Calculations with LDA in the unnamed code are used to find the isotropic strain at which the shortest interatomic distance of Al2O3 (corundum) comes to 1.822 Å, allowing a deviation of 0.003 Å. The available settings are restricted to -3, -2.25, -1.5, -0.75 and 0 %, and no intermediate values can be computed.

The search begins at 0 %, where the value obtained is 1.844 Å. At this stage the result is too high. It is known that stretching the lattice lengthens the bonds, and the search therefore moves to −0.75 %, where the value is 1.830 Å. Drawing a straight line through the two most recent results, one expects the target at roughly −1.18 %. At −1.5 %, the nearest setting to this, the value is 1.816 Å. Although the target of 1.822 Å is enclosed by the results for −1.5 % and −0.75 %, two neighbouring settings, both miss the tolerance. The best available setting is therefore −1.5 %, with 1.816 Å. By linear interpolation, the target would be reached at about −1.18 %.